We want to find the strain along [100] under uniaxial stress at which MgZn2O3 (C2/m) has a minimum direct gap of 1.681 eV, give or take 0.008 eV. To find it, we run PBEsol in FLEUR MaX-R8.1. We can only run the calculation at a fixed set of settings, namely -0.8, 0, +0.8 and +1.6 %.

At 0 %, the first calculation comes out at 1.746 eV. The result is too high. To find out which direction helps, we make a second run at +0.8 %, which comes out at 1.706 eV. If we draw a straight line through the last two runs, it reaches the target at about +1.30 %. The nearest setting we can use is +1.6 %, and that gives 1.666 eV. Here we run out of settings. The target, 1.681 eV, falls between the results for +0.8 % and +1.6 %, which sit next to each other in the list, yet both miss the tolerance. The nearest is +1.6 % with 1.666 eV, and a linear estimate between them puts the target at roughly +1.30 %.